We seek the strain along [001] under uniaxial stress at which LaCo2B2 (I4/mmm) has a basal-plane product of resistivity and mean free path of 15.26 ×10⁻¹⁶ Ω m². A deviation of 0.02 ×10⁻¹⁶ Ω m² is accepted. The basal-plane product of resistivity and mean free path is calculated with PBEsol, using the unnamed plane-wave code. Runs are possible at 0, +1, +2 and +3 %, and at no other setting.

The search starts at 0 %, which gives 15.79 ×10⁻¹⁶ Ω m². The value from the first run is too high. That run used the outermost setting, so nothing lies further in that direction. We therefore turn to +1 %, and obtain 15.48 ×10⁻¹⁶ Ω m². Drawing a straight line through the last two points, we expect the target near +1.7 %. The run at +2 %, the nearest setting, gives 15.30 ×10⁻¹⁶ Ω m². Progress was made, but not enough. Moving further, to +3 %, we obtain 15.25 ×10⁻¹⁶ Ω m². This lies within the tolerance of the target, so the search ends.